## Finding the thickness of a film with (001) faces at which In (fcc) reaches a given work function

The question is at which thickness of a film with (001) faces the work function of In (fcc) reaches 3.682 eV, within 0.008 eV. I answered it with PBE calculations in SIESTA 5.4.2. The setup allows runs at 7.2, 9.6, 12 and 14.4 Å and at no other settings.

At 7.2 Å, the first run gives 3.845 eV. With the first run at the limit of the range giving a value that was too high, every remaining setting lies on one side of it. Next in line was 12 Å, which gave 3.712 eV. Still short of the target in the right direction. A run at 14.4 Å, further on, gives 3.682 eV. That is within the tolerance of the target, so the search ends here.